### A search of crystals of space group Pm for a prescribed density of states near the Fermi level

The target is a density of states near the Fermi level of 0.34 states/eV per atom, with a tolerance of 0.01 states/eV per atom, and the candidates are 12 crystals of space group Pm. Their density of states near the Fermi level is calculated individually with r2SCAN in the unnamed plane-wave code. The structures used here are those obtained earlier by relaxation with PBE. The following table lists the candidates together with the mean atomic mass of each, already known.

| candidate | mean atomic mass (u) |
|---|---|
| TiNi2PtSi4 | 59.1 |
| PtRu3SiGe3 | 93.0 |
| NiPd2PtGe4 | 94.6 |
| CoNiPt2Si4 | 77.5 |
| TaSi3Ge2C2 | 54.3 |
| TaNb3N4 | 64.5 |
| TiPt3Si4 | 93.2 |
| TiNb3Ru5Mo | 92.8 |
| Ni3PtGe4 | 82.7 |
| TiCo3Ir3Mo | 112.2 |
| CoNi3Si4 | 43.4 |
| In3Cu2Ag5 | 101.1 |

In earlier results for crystals of space group Pm, the mean atomic mass and the density of states near the Fermi level mostly rise together, a higher mean atomic mass corresponding to a higher density of states near the Fermi level. This trend directs the search. The search begins with CoNiPt2Si4. Its density of states near the Fermi level is 0.28 states/eV per atom. Being below the target, the result points to a crystal with a higher mean atomic mass. For Ni3PtGe4, with 82.7 u, the calculation gives 0.33 states/eV per atom. The crystal sought has thereby been found, after two runs in total.